# Screening crystals that contain germanium for a target effective hole mass

The target is an effective hole mass of 0.32 mₑ within 0.03 mₑ. Candidates are 10 crystals that contain germanium, calculated successively with r2SCAN in GPAW 26.7.0. The calculations use structures previously relaxed with rev-vdW-DF2.

From earlier calculations, the candidates have the following minimum direct gaps:

\begin{tabular}{lr}
\hline
candidate & minimum direct gap (eV) \\
\hline
ScGe2SbS5 (P3m1) & 0.918 \\
Ge2SeS (P2\_1/m) & 1.264 \\
GeSnO2 (Cmc2\_1) & 2.460 \\
Ge2SeS (Pmn2\_1) & 1.278 \\
Ge2PBr (Pmn2\_1) & 1.386 \\
GeSnTeSe (Pmc2\_1) & 0.688 \\
GeBi4Te7 (P-3m1) & 0.617 \\
MgGe3O4 (Amm2) & 2.204 \\
Lu2Ge2Te5 (P-3m1) & 0.900 \\
Ge8Te2Se5S (Pm) & 0.817 \\
\hline
\end{tabular}

Among crystals that contain germanium, a larger minimum direct gap has mostly gone with a larger effective hole mass in earlier results, and this guides the search.

We start with ScGe2SbS5, whose effective hole mass comes out as 0.81 mₑ. Too high. A smaller minimum direct gap is needed, so GeBi4Te7 (minimum direct gap 0.617 eV) is calculated, giving 0.08 mₑ. A linear estimate places the target near a minimum direct gap of 0.716 eV. The closest remaining candidate, GeSnTeSe at 0.688 eV, yields 0.31 mₑ. This crystal meets the target of 0.32 mₑ, ending the search after three runs.